Here we look for a crystal among 11 crystals of four elements with a maximum zone-centre phonon frequency without LO shift of 274.41 cm⁻¹, within 20.00 cm⁻¹, calculating the maximum zone-centre phonon frequency without LO shift with r2SCAN in the unnamed plane-wave code candidate by candidate.

Here are the candidates together with their volume per atom, as found in earlier calculations.

```json
[
  {"candidate": "In6SbAs3P2", "structure": "P3m1", "volume per atom (Å³)": 28.64},
  {"candidate": "InBi2BrO4", "structure": "P4/mmm", "volume per atom (Å³)": 16.90},
  {"candidate": "Ba2SiGeN4", "structure": "I-4", "volume per atom (Å³)": 15.09},
  {"candidate": "TlAgHg2Te4", "structure": "I-42m", "volume per atom (Å³)": 35.40},
  {"candidate": "AlGaIn2P4", "structure": "Cm", "volume per atom (Å³)": 22.91},
  {"candidate": "Ti2TaC2N", "structure": "P-3m1", "volume per atom (Å³)": 10.27},
  {"candidate": "AlGa3InAs5", "structure": "R3m", "volume per atom (Å³)": 23.90},
  {"candidate": "ZrHfNb2N4", "structure": "P-6m2", "volume per atom (Å³)": 11.20},
  {"candidate": "Sc2TiSnO7", "structure": "Cm", "volume per atom (Å³)": 13.75},
  {"candidate": "LaIn2BiO6", "structure": "R32", "volume per atom (Å³)": 13.98},
  {"candidate": "GaIn2As2P", "structure": "P3m1", "volume per atom (Å³)": 25.67}
]
```

As a guide, earlier results show that crystals of four elements with a larger volume per atom mostly have a lower maximum zone-centre phonon frequency without LO shift.

First up is Ti2TaC2N, with a result of 661.38 cm⁻¹.

That is too high, so the next candidate has a larger volume per atom: AlGaIn2P4, with 22.91 Å³. It gives 428.34 cm⁻¹.

A straight line through the last two results puts the target at a volume per atom of about 31.26 Å³. Of the candidates left, In6SbAs3P2 comes nearest, at 28.64 Å³, and gives 319.95 cm⁻¹.

That is above the target. Next comes TlAgHg2Te4, with a larger volume per atom of 35.40 Å³, and it gives 139.42 cm⁻¹.

Here the search comes to an end. Going by the rule that guided it and the results in hand, the crystal being sought would have a volume per atom between 28.64 Å³ and 35.40 Å³. None of the candidates still untried falls there. For reference, the closest result was 319.95 cm⁻¹, obtained for In6SbAs3P2.